Which pressure gives GePbC2 (P3m1) the wanted lattice parameter a

Using rev-vdW-DF2 in VASP, I searched for the pressure at which GePbC2 (P3m1) has a lattice parameter a of 3.3015 Å, to within 0.0020 Å. The available runs cover 0, 1, 2 and 4 GPa and nothing in between.

The run at 1 GPa comes out at 3.2920 Å.

At this point the value was too low, and it is known that pressure usually shortens the lattice parameters. Following that, I tried 0 GPa, which gave 3.3024 Å.

This lies close enough to the target of 3.3015 Å, and I stopped after two runs.